**Share of Zr replaced by Hf required for a target mean nearest-neighbour distance in ZrPbS3 (Pnma)**

To find the share of Zr replaced by Hf giving ZrPbS3 (Pnma) a mean nearest-neighbour distance of 2.567 Å (tolerance 0.001 Å), a series of PET-OMAD-S+D3(BJ) calculations was run in UPET 0.3.1. Calculations are available only at the following settings: 0, 25, 50, 75 and 100 %.

Run 1 at 100 % gives 2.548 Å. Because the first run was made at an end setting and gave a value below the target, the search can continue on one side only. The next run uses 75 % and gives 2.552 Å. The result moved toward the target without reaching it, so the setting is taken further to 50 %, giving 2.556 Å. The last step went in the right direction but not far enough, so the next run is at 0 %. It gives 2.567 Å. This is within the tolerance, and the search ends.